The aim was to find the biaxial strain in the (111) plane at which the volume per atom of CaO (rock salt) reached 13.24 Å³, within 0.03 Å³. Calculations with PBEsol in the unnamed code were used. Runs were possible only at -1.6, -0.8, 0, +0.8 and +1.6 %.

The search started at +0.8 %, which gave 13.69 Å³. It is known that stretching a crystal usually gives it more volume. Because the current value was too high, 0 % was chosen next. It gave 13.54 Å³. A straight line through the last two runs reached the target at about -1.60 %. The nearest available setting, -1.6 %, gave 13.23 Å³. The tolerance was met at this point, and the search for 13.24 Å³ was complete.